Target: a uniaxial stress of -0.671 GPa ± 0.100 GPa for SiGe2Pb (Pmm2). Parameter varied: strain along [100] under uniaxial stress. Method: PBEsol, VASP 6.6.1. Calculations can be carried out at the following settings only: -1.6, -0.8, +0.8 and +1.6 %.

At +0.8 % the first result is 0.654 GPa. The current result is too high. It is known that more stretching needs more tensile stress, so the search moves to -0.8 %, where the value is -0.660 GPa. With this result inside the tolerance, the search is concluded.